## Finding the pressure at which In4SbAsP2 (P-4m2) reaches a given mean nearest-neighbour distance

In this exercise, the pressure is varied until the mean nearest-neighbour distance of In4SbAsP2 (P-4m2) equals 2.5812 Å within 0.0050 Å. The values are calculated with PBE using GPAW. Only the settings 0, 2, 4, 6 and 8 GPa may be used for runs. Intermediate values are not accessible.

The calculation at 0 GPa, our starting point, gives 2.6429 Å. Because pressure usually brings the atoms closer together, a result that is too high tells us on which side of the current setting to look. The next run uses 2 GPa and yields 2.6108 Å. A straight line through the last two runs reaches the target at about 3.8 GPa. The nearest available setting is 4 GPa, which gives 2.5832 Å. This agrees with the target within the tolerance, and the search concludes.